For W2SeS3 (Cm), the question is which pressure gives a volume per atom of 16.567 Å³, within 0.050 Å³. Calculations with GFN1-xTB, run in tblite 0.8.0, are used to answer it. Calculations are available only at the following settings: 0, 1, 2, 3 and 4 GPa.

Run one is made at 0 GPa. It gives 17.326 Å³. The value so far is too high. Since pressure lowers the volume per atom, the next setting to try is 1 GPa, which gives 17.030 Å³. A linear estimate from the last two results puts the target near 2.6 GPa. We run the closest available setting, 3 GPa, and obtain 16.564 Å³. The value is within the tolerance, which completes the search after three runs.